Here's the question. At what biaxial strain in the (010) plane does the in-plane stress of GeBiSbTe4 (C2/m) reach 0.809 GPa, within 0.080 GPa? We answer it with r2SCAN calculations in VASP. We can't pick any setting we like. We can run at -1, -0.5, +0.5 and +1 %, and only there.

Let's begin at +0.5 %. We get 0.416 GPa. Our value is too low. Because more stretching needs more tensile stress, the next step is +1 %. It gives 0.773 GPa. That is inside the tolerance. We end the search after two runs.